For Li8PbO6 (R-3), we look for the strain along [0001] under uniaxial stress that brings the band gap to 2.65 eV, to within 0.01 eV, using PBEsol calculations in Quantum ESPRESSO. The available settings are limited to -1.6, -0.8, 0, +0.8 and +1.6 %.

We start at 0 %, which gives 2.55 eV. That is below the target, and a single run does not show which way to move, so a second run is made at -0.8 %. It gives 2.61 eV. The last two runs, joined by a straight line, suggest about -1.33 %. At -1.6 %, the nearest setting on offer, the result is 2.65 eV. Close enough to 2.65 eV, so no further runs are needed.